The question addressed was at which thickness of a film with (110) faces the minimum direct gap of NaC (I4_1/acd) attains 3.367 eV, within 0.010 eV. It was answered by PBE calculations performed with VASP. Only the settings 4.8, 7.2, 9.6 and 12 Å can be used for the runs.

The starting point was 4.8 Å, for which 3.714 eV was found. A value above the target was obtained in the first run, which used a setting at one end of the range. The search is therefore continued on the one remaining side, with 7.2 Å. The result is 3.389 eV. The last step went in the right direction but not far enough. The next run was therefore made further on, at 9.6 Å, and gave 3.363 eV. This lies within the tolerance, and the search is ended.

The complete sequence of runs is given in the following table.

\begin{tabular}{lr}
\hline
thickness (Å) & minimum direct gap (eV) \\
\hline
4.8 & 3.714 \\
7.2 & 3.389 \\
9.6 & 3.363 \\
\hline
\end{tabular}